Using Quantum ESPRESSO 7.5 and PBEsol, a series of runs was performed on TiAl (P4/mmm) to locate the pressure at which its Fermi velocity equals 3.98 ×10⁵ m/s within 0.01 ×10⁵ m/s. Calculations are available only at 0, 5, 10, 15 and 20 GPa.

The first run, at 0 GPa, gives 3.74 ×10⁵ m/s.

With the first run at the outermost setting and its value too low, only settings on the opposite side are left to consider. The next run, at 10 GPa, gives 3.88 ×10⁵ m/s.

The last two runs, joined by a straight line, point to approximately 17.1 GPa. At 15 GPa, the closest available setting, the value is 3.93 ×10⁵ m/s.

From a linear estimate based on the last two runs, about 20.0 GPa is expected to give the target. The calculation is therefore run at 20 GPa and returns 3.98 ×10⁵ m/s.

This agrees with the target of 3.98 ×10⁵ m/s within the tolerance, and the search ends after four runs.